## Tuning the density of MnCoO3 (R-3) by biaxial strain in the (0001) plane

For MnCoO3 (R-3), the question was at which biaxial strain in the (0001) plane its density would equal 5.724 g/cm³, to within 0.009 g/cm³. Runs with PBEsol in VASP were made to answer it. The calculations were restricted to the settings -1.6, -0.8, 0, +0.8 and +1.6 %, and no other values were accessible.

A first run was made at 0 % and gave 5.772 g/cm³. At this stage the result was too high. It is known that stretching a crystal usually lowers its density, so the search moved to +1.6 %. There the value was 5.683 g/cm³. Drawing a straight line through the last two results placed the target near +0.86 %. The closest setting available was +0.8 %, and it gave 5.726 g/cm³. This was within the tolerance, and the search ended there.